The question is which pressure brings the lattice parameter c of BaZrCl2O2 (P4mm) to 7.8430 Å, within 0.0500 Å. Calculations with PBEsol in Quantum ESPRESSO 7.5 answer it. Runs are possible only at 0, 4, 8 and 16 GPa.

The search starts at 4 GPa. The result is 7.2217 Å. The value so far is too low. It is known that pressure usually shortens the lattice parameters. This points to 0 GPa. The run there gave 7.8122 Å. The result lies within the tolerance. No further runs are needed.